Searching crystals with the cubic perovskite structure that contain fluorine for a target formation energy

We search among 8 crystals with the cubic perovskite structure that contain fluorine for one with a formation energy of -2.73 eV/atom within 0.05 eV/atom, computing one candidate at a time with LDA in GPAW.

We take the mean nearest-neighbour distance of each candidate from earlier calculations and collect it in the table below.

```
candidate	mean nearest-neighbour distance (Å)
CaLiF3	1.97
TiClF3	2.11
RbMnF3	2.24
BaLiF3	2.12
TaClF3	2.16
RbNiF3	2.14
RbMgF3	2.16
RbCuF3	2.16
```

Among crystals with the cubic perovskite structure that contain fluorine, a larger mean nearest-neighbour distance mostly goes with a higher formation energy, according to earlier results. We use this to pick the next candidate. The search opens with RbNiF3. Its formation energy is -2.31 eV/atom. This is too high, so we take a crystal with a smaller mean nearest-neighbour distance next: TiClF3, whose mean nearest-neighbour distance is 2.11 Å. It gives -2.63 eV/atom. Too high. Next comes CaLiF3, with a smaller mean nearest-neighbour distance of 1.97 Å. We obtain -3.60 eV/atom. After three runs, we stop the search. Judging from the results and the rule that guides the search, the wanted crystal has a mean nearest-neighbour distance between 1.97 Å and 2.11 Å. No remaining candidate has a mean nearest-neighbour distance in this interval. Of the computed crystals, TiClF3 comes closest, with -2.63 eV/atom.